I looked for the strain along a shortest lattice vector under uniaxial stress that brings the band gap of Mo2Se3S (single layer) to 1.36 eV, within 0.01 eV, using PBE in CP2K. The calculations can only be done at -3, -1.5, 0, +1.5 and +3 %. Any answer has to come from that set.

First run: 0 %, giving 1.47 eV. The value is above the target, but a single run doesn't show the direction. A second run at −1.5 % gives 1.51 eV.

A straight-line fit to the last two runs points to about +4.1 %. The nearest setting is +3 %, with a result of 1.35 eV. This one is inside the tolerance, which ends the search.